The density of states near the Fermi level of crystals that contain antimony and the search for a target value

This section identifies which of 10 crystals that contain antimony has a density of states near the Fermi level of 0.54 states/eV per atom, within 0.01 states/eV per atom. We calculated candidates one by one with PBE in CP2K 2026.2. We took the structures from earlier relaxations with PBE+D3(BJ). The mean atomic mass of each candidate is known and given in the table.

| candidate | structure | mean atomic mass (u) |
|---|---|---|
| SbAs2PI2 | P-6m2 | 92.7 |
| VSbP2Cl2 | P-6m2 | 50.9 |
| NbSbSe4 | P-6m2 | 88.4 |
| VSbAs2I2 | P-6m2 | 96.1 |
| BiSbAs2I2 | P-6m2 | 122.4 |
| ScTaSb2Cl2 | P2/m | 90.1 |
| TaSbAs2I2 | P-6m2 | 117.7 |
| SbAsP2Cl2 | P-6m2 | 54.9 |
| NbSbF8 | C2/m | 36.7 |
| NbBi2SbI2 | P-6m2 | 147.7 |

Among crystals that contain antimony, a higher mean atomic mass mostly goes with a higher density of states near the Fermi level, according to earlier results. This trend guided the search.

ScTaSb2Cl2 was calculated first. It gives 0.49 states/eV per atom.

To raise the result, we chose SbAs2PI2, whose mean atomic mass is higher (92.7 u). This gives 0.55 states/eV per atom.

The result is within the tolerance, so the search ends with this crystal after two runs.